How we set the volume per atom of BaFeCoAs2 (I-4m2) by changing the biaxial strain in the (001) plane

We wanted to find the biaxial strain in the (001) plane at which BaFeCoAs2 (I-4m2) had a volume per atom of 19.83 Å³, give or take 0.04 Å³. For that we ran PBE in VASP. Only the settings -2, -1, 0, +1 and +2 % are admissible for the calculations.

We started at -1 % and got 19.65 Å³. Since stretching a crystal usually gives it more volume, and our value was too low, we went to 0 % next. It came out at 19.84 Å³. So we had hit the target within the tolerance and stopped.